The goal is the share of N replaced by As at which GaAlN2 (P3m1) has a lattice parameter c of 5.0543 Å, to within 0.0700 Å. Runs use PET-OMAD-S in UPET. Runs are only possible at the settings 0, 33.3, 50, 83.3 and 100 %.

We start at 83.3 % and obtain 6.3101 Å.

That is too high, and one run does not show which way to go, so a second run is made at 100 %. It gives 6.5928 Å.

A linear estimate from the last two points puts the target near 9 %. We run at 0 %, the closest setting, and get 5.0959 Å.

This is within the tolerance, so the search ends.